The task is to find the biaxial strain in the (010) plane at which CrWB8 (C2/m) has a density of 6.563 g/cm³, to within 0.010 g/cm³, using calculations with PET-OMat-S in UPET. You are limited to the settings 0, +0.8, +1.6 and +2.4 %, and no runs can be made at values in between.

We begin with a run at +1.6 %, which gives 6.483 g/cm³. Our current result is too low, and we know that stretching a crystal usually lowers its density. This tells us which side of the range to search, and the next run, with 0 %, gives 6.644 g/cm³.

The linear estimate based on the last two runs is about +0.80 %. Since +0.8 % is the nearest setting we have, we run there and find 6.564 g/cm³. This is close enough to 6.563 g/cm³, so the answer is +0.8 %, where we obtain 6.564 g/cm³. The search took three runs.